**A target mean nearest-neighbour distance among crystals that contain gallium**

Among 15 crystals that contain gallium, the aim is to find one with a mean nearest-neighbour distance of 2.0031 Å, within 0.0300 Å, by calculating the mean nearest-neighbour distance with PW91 in GPAW 26.7.0 for one candidate after another.

The following table gives the known mean atomic mass of each candidate.

```
candidate   structure  mean atomic mass (u)
GaSb         wurtzite                 95.74
Ga5InSb3P3         Pm                 76.80
Ga3As2P          Imm2                 65.00
Ga6Sb3AsP2         Pm                 76.71
MnGa           P4/mmm                 62.33
Ga2AsP            R3m                 61.34
GaInSb2          P3m1                107.02
Al2GaSb2As      I-4m2                 73.69
AlGaIn2Se6      P-6m2                 80.02
AlGaInAs3        P3m1                 72.72
GaInN2         P4/mmm                 53.14
GaAuAsP          P3m1                 93.15
GaIn3BiAs3       Amm2                105.99
Ga6AsN5          P31m                 46.94
GaInO3            R3c                 46.51
```

Earlier results for crystals that contain gallium show that those with a higher mean atomic mass mostly have a larger mean nearest-neighbour distance, which guides the choice among these candidates.

1. To begin with, GaInN2 is calculated and yields 2.2542 Å.
2. Next, because the value is too high, comes GaInO3, whose mean atomic mass of 46.51 u is lower. Its result is 2.0167 Å.

The crystal thus meets the target within the tolerance, and the search ended.